# Tuning the minimum direct gap of AlGa5N6 (Cm) by biaxial strain in the (001) plane

AlGa5N6 (Cm), minimum direct gap. Want 2.36 eV, within 0.01 eV. Will scan biaxial strain in the (001) plane. PBEsol calculations in VASP. The available settings are -3.6, -2.4, -1.2 and 0 %. Nothing in between can be run.

Initial setting 0 %. Got 2.23 eV. Too low at the first run, which sat at the edge of the settings. So we can only go one way. The next run uses -1.2 %. Result: 2.29 eV.

By a straight line through the last two points, the target lies at about -2.6 %. The run at -2.4 %, the closest setting available, gives 2.33 eV. A line through the last two points hits the target near -3.3 %. Closest option is -3.6 %. Got 2.36 eV. That is within the tolerance. We stop here.